### Al (fcc): the pressure required for a prescribed mean nearest-neighbour distance

The aim was to find the pressure that brings the mean nearest-neighbour distance of Al (fcc) to 2.836 Å, within a tolerance of 0.003 Å, on the basis of PBE calculations carried out in Quantum ESPRESSO. Runs can be carried out only at 0, 1.5, 3, 4.5 and 6 GPa, with no intermediate settings.

The search starts at 6 GPa with a result of 2.792 Å. With the current value too low, the choice of the next setting follows from the fact that pressure usually brings the atoms closer together. Accordingly, 3 GPa is calculated next and yields 2.821 Å. The linear estimate based on the last two runs is about 1.4 GPa, and the closest setting that can be used, 1.5 GPa, gives 2.837 Å. This agrees with the target of 2.836 Å within the tolerance, and the search therefore ends here.